**Zr6NiTe2 (P-62m): finding the biaxial strain in the (0001) plane that gives a chosen density of states near the Fermi level**

The aim here is to find the biaxial strain in the (0001) plane that gives Zr6NiTe2 (P-62m) a density of states near the Fermi level of 0.657 states/eV per atom, within 0.008 states/eV per atom. I ran the calculations with RPBE in VASP. The settings are limited to 0, +1.2, +2.4 and +3.6 %, so any run has to use one of them.

I started at +3.6 %, which gave 0.772 states/eV per atom.

The first run, made at the limit of the available settings, produced a value that was too high. All remaining candidates therefore lay on one side of it, and of these I took +2.4 %, which gave 0.726 states/eV per atom.

The value moved the right way, not far enough. At +1.2 %, further on, I got 0.672 states/eV per atom.

The direction was right, but the step was too short, so the next run was at 0 %. It gave 0.634 states/eV per atom.

This search ended without a match. 0 % and +1.2 % are next to each other among the available settings, and their results enclose 0.657 states/eV per atom, yet both fall outside the tolerance. I record +1.2 % as the closest, with 0.672 states/eV per atom. Interpolating linearly between them puts the target at about +0.7 %.